With r2SCAN in VASP 6.6.1, the maximum zone-centre phonon frequency without LO shift of 12 crystals of three elements is calculated in turn to find one within 20.00 cm⁻¹ of 288.76 cm⁻¹. The mean nearest-neighbour distance of the candidates, taken from earlier calculations, is listed below.

\begin{tabular}{lrr}
\hline
candidate & structure & mean nearest-neighbour distance (Å) \\
\hline
BaSr2O3 & P-3m1 & 2.6285 \\
AlAgCl4 & P-42c & 2.2209 \\
Y2Ga3N5 & I4/mmm & 2.0310 \\
Pb4Se3S & P4/mmm & 3.0390 \\
ThFe2Si2 & I4/mmm & 2.4439 \\
YNbO4 & P-4m2 & 2.0932 \\
InAgSe2 & I-42d & 2.6214 \\
Ca3SiSe & Imma & 2.8535 \\
Ag3AsO4 & P-43n & 1.9586 \\
NiPdO2 & R-3m & 1.9428 \\
BaPd2Bi2 & P4/mmm & 2.9756 \\
In3Sb2As & Imm2 & 2.7149 \\
\hline
\end{tabular}

The choice is guided by earlier results for crystals of three elements: where the mean nearest-neighbour distance is larger, values of maximum zone-centre phonon frequency without LO shift are mostly lower. Calculated first, Ag3AsO4 gives 781.30 cm⁻¹. This is above the target. A candidate with a larger mean nearest-neighbour distance should help, and Ca3SiSe has one, at 2.8535 Å. Its result is 286.51 cm⁻¹. Being close enough to 288.76 cm⁻¹, this crystal ends the search.